Target: a maximum zone-centre phonon frequency without LO shift of 439 cm⁻¹ (tolerance 10 cm⁻¹) among 14 crystals that contain scandium. I run MACE-MPA-0+D3(BJ) in MACE 0.3.16 on one candidate after another.

Table of mean nearest-neighbour distance for the candidates, taken from earlier calculations:

| candidate | structure | mean nearest-neighbour distance (Å) |
|---|---|---|
| ScAlGa2O6 | R3 | 1.92 |
| ScAlGa2N4 | P-42m | 1.94 |
| Sc2CdSnO6 | P-6m2 | 2.06 |
| ScGa2InO6 | R3 | 1.97 |
| Sc2GaInS6 | P-3m1 | 2.51 |
| YSc2N3 | Immm | 2.26 |
| Y3Sc4N7 | R-3m | 2.31 |
| ScZnAlO4 | R3m | 1.97 |
| ScIn3N4 | Pm-3m | 2.31 |
| Sc2S3 | C2/m | 2.50 |
| KScHf2O6 | P4/mmm | 2.17 |
| ScInCu2O4 | C2/m | 1.92 |
| ScAl2GaN4 | P4mm | 2.02 |
| ScGaIn2O6 | R3 | 2.05 |

I go by a trend from earlier results for crystals that contain scandium: the ones with a larger mean nearest-neighbour distance mostly have a lower maximum zone-centre phonon frequency without LO shift. Run 1 is Sc2CdSnO6, giving 624 cm⁻¹. That is above the target. I move to a larger mean nearest-neighbour distance and take ScIn3N4 (2.31 Å), which gives 449 cm⁻¹. It matches 439 cm⁻¹ within the tolerance, so this is the crystal I wanted.